Using MACE-MPA-0+D3(BJ) in MACE, we searched for the strain along [11-20] under uniaxial stress at which the density of WMoSe4 (P-3m1) came to 8.05 g/cm³, within 0.01 g/cm³. Calculations could be done only for the settings -1.2, 0, +1.2 and +2.4 %, and no values between or beyond these were available.

The first run, at -1.2 %, gave 8.11 g/cm³. At this point the value was too high. From physics, stretching a crystal usually lowers its density. Following this, 0 % was run next and gave 8.05 g/cm³. This result was close enough to the target of 8.05 g/cm³, and the search was stopped after two runs.